## Selecting among crystals of space group P3m1 by elastic constant C33

Among 13 crystals of space group P3m1, one with an elastic constant C33 of 142.1 GPa, to within 20.0 GPa, is sought. Each candidate is calculated in turn with PET-OMAD-S in UPET 0.3.1. For each candidate, the mean nearest-neighbour distance is known from earlier calculations:

```
candidate	mean nearest-neighbour distance (Å)
YScN2	2.224
NbW2CN2	2.164
LuYGaN3	2.275
In2PN	2.268
BaSrAlGa3	2.852
TaV2WCN3	2.103
In6Sb4AsP	2.705
CsAu3IN	2.406
Al2Ga4Sb3P3	2.453
ZrTa3Nb4N8	2.188
Y3Sc2InAs6	2.792
TaSi3Ge3C	2.224
HfSiGeC	2.090
```

Earlier results for crystals of space group P3m1 show that those with a larger mean nearest-neighbour distance mostly have a lower elastic constant C33. This trend guided the choice of candidates.

1. NbW2CN2 comes first and gives an elastic constant C33 of 664.5 GPa.
2. The result exceeds the target. Y3Sc2InAs6, whose mean nearest-neighbour distance is larger at 2.792 Å, follows and gives 121.3 GPa.
3. A linear estimate from the last two results gives a mean nearest-neighbour distance of about 2.768 Å. Of the remaining candidates, In6Sb4AsP (2.705 Å) is closest. It yields 85.0 GPa.
4. Contrary to the rule, In6Sb4AsP leads away from the target. The mean nearest-neighbour distance alone does not decide the outcome, and the search continues. Since the value is below the target, Al2Ga4Sb3P3 is chosen for its smaller mean nearest-neighbour distance of 2.453 Å. Its result is 132.1 GPa.

This crystal meets the target of 142.1 GPa, so the search stops here.